# Matching a wanted in-plane Young's modulus across single layers

Which of 13 single layers reaches an in-plane Young's modulus of 278.8 N/m, within 4.0 N/m? To answer this, the in-plane Young's modulus is computed with PBE in SIESTA 5.4.2 for one candidate at a time.

Earlier calculations already provide the mean nearest-neighbour distance for every candidate, and these values are collected in the following table.

| candidate | mean nearest-neighbour distance (Å) |
|---|---|
| MoSe2 | 2.57 |
| FeBrCl | 2.53 |
| CrCl3 | 2.36 |
| HfTe2 | 2.91 |
| GaSe | 2.50 |
| InCl | 2.89 |
| Sc2TeSe2 | 2.72 |
| InI | 3.26 |
| PtSnS4 | 2.45 |
| SnSe2 | 2.78 |
| BN | 1.46 |
| CaZnCl4 | 2.56 |
| MoSeS | 2.47 |

In earlier results for single layers, crystals whose mean nearest-neighbour distance is larger mostly have an in-plane Young's modulus that is lower, which serves as a guide for the selection.

1. The first calculation, for InI, yields 13.0 N/m.
2. Since the result lies below the target, a crystal with a smaller mean nearest-neighbour distance is taken next: BN, at 1.46 Å, which gives 276.8 N/m.

With this value the crystal meets the requirement, and no further candidates need to be calculated.